The task is to find the share of Rb replaced by K that gives Rb2NiO2 (I4/mmm) a lattice parameter a of 4.021 Å. The result may differ from the target by 0.010 Å. Each run uses PBE in the unnamed code. We can run calculations at the following settings only: 0, 25, 50, 75 and 100 %.

We begin with a run at 75 %. This gives 4.084 Å. This is too high. With one run, the right direction is unknown. The second run uses 25 %. Its result is 4.198 Å. The value moved away from the target. We therefore try 100 %, in the opposite direction. This gives 4.017 Å. That meets the target of 4.021 Å. No further runs are needed.